Finding the thickness of a film with (010) faces that gives TiB (Pnma) a chosen density of states near the Fermi level

At what thickness of a film with (010) faces does the density of states near the Fermi level of TiB (Pnma) reach 0.679 states/eV per atom, within 0.010 states/eV per atom? Calculations with PBEsol in VASP answer this. The choice of setting is limited to 4.6, 6.1, 7.6 and 9.1 Å.

A first calculation at 9.1 Å gives 0.616 states/eV per atom.

The result is too low, and the first run sat at the edge of the range. So only one direction is left. Running 7.6 Å gives 0.626 states/eV per atom.

The last step went the right way, but not far enough. We go further, to 6.1 Å, and get 0.674 states/eV per atom.

Close enough to the target of 0.679 states/eV per atom. The search ends after three runs.